**Crystals that contain boron with a prescribed minimum direct gap**

The search covers 11 crystals that contain boron, with a minimum direct gap of 8.22 eV, within 0.30 eV, as the aim. One candidate at a time is calculated with HSE06@PBE in GPAW. All structures used here had previously been relaxed with PBEsol. The table gives the known mean atomic mass of each candidate.

```json
[
  {"candidate": "NaBH4 (F-43m)", "mean atomic mass (u)": 6},
  {"candidate": "MgSnB2O6 (R-3)", "mean atomic mass (u)": 26},
  {"candidate": "LiSiBO4 (I-4)", "mean atomic mass (u)": 16},
  {"candidate": "B3P2N (Cmc2_1)", "mean atomic mass (u)": 18},
  {"candidate": "In5BP6 (Cm)", "mean atomic mass (u)": 64},
  {"candidate": "B6O (R-3m)", "mean atomic mass (u)": 12},
  {"candidate": "Al2In3BN6 (Cm)", "mean atomic mass (u)": 41},
  {"candidate": "BP (zinc blende)", "mean atomic mass (u)": 21},
  {"candidate": "BaGaBH2O3 (P6_3/m)", "mean atomic mass (u)": 33},
  {"candidate": "AlB5Sb6 (Cm)", "mean atomic mass (u)": 68},
  {"candidate": "SrSnB2O6 (R-3)", "mean atomic mass (u)": 32}
]
```

In crystals that contain boron, as earlier results show, the minimum direct gap mostly falls as the mean atomic mass rises, being smaller where the mean atomic mass is higher, and the choice follows this.

1. For MgSnB2O6, the first candidate, the minimum direct gap comes out as 5.82 eV.
2. This result is too low, so a crystal with a lower mean atomic mass is taken next: NaBH4, with a mean atomic mass of 6 u. It gives 8.10 eV.

With this value inside the tolerance, the search is complete after two runs.